The target is a mean nearest-neighbour distance of 2.4292 Å for Si2Ge3Sn (P3m1), within 0.0005 Å, and the setting to find is the biaxial strain in the (0001) plane. The runs used r2SCAN in VASP. Settings other than -0.5, 0, +0.5 and +1 % cannot be run.

I started at 0 %, which gives 2.4324 Å. The value so far is too high. Since stretching a crystal usually moves its atoms apart, the next run was −0.5 %, which gave 2.4291 Å. This meets the target of 2.4292 Å within the tolerance, and the search stops after two runs. An interpolation between the runs places exactly 2.4292 Å at about −0.485 %.